Which of 12 crystals that contain hafnium has a band gap of 3.1 eV, within 0.2 eV? The band gap is calculated with r2SCAN in GPAW 26.7.0, one candidate at a time. Structure relaxation was done separately, with PBEsol.

The table lists the mean atomic mass of each candidate, which is already known:

| candidate | mean atomic mass (u) |
|---|---|
| ZrHf3O8 (C222) | 62.9 |
| HfGeO3 (cubic perovskite) | 59.8 |
| ZrHf2GeO8 (C2/m) | 54.1 |
| HfTiO4 (C2/m) | 48.4 |
| ZrHfC2 (P4/mmm) | 73.4 |
| HfSiO4 (F-43m) | 45.1 |
| ZrHfPb2O6 (P4mm) | 78.0 |
| HfWO4 (Cmmm) | 71.1 |
| HfCo2Ge (P4/mmm) | 92.2 |
| HfFe2 (cubic Laves) | 96.7 |
| Ba2HfTiO6 (P4/mmm) | 59.7 |
| ZrHfTi2O8 (Cm) | 41.1 |

Earlier results for crystals that contain hafnium show that a higher mean atomic mass mostly goes with a smaller band gap. This guides the choice among these candidates.

First comes HfFe2. The calculated band gap is 0.0 eV.

Below target. We move to a lower mean atomic mass and calculate HfWO4, at 71.1 u. This gives 0.0 eV.

Since the result is too low, the next choice is ZrHfTi2O8, with a lower mean atomic mass of 41.1 u. The calculation gives 3.2 eV.

This is within the tolerance. The search is complete.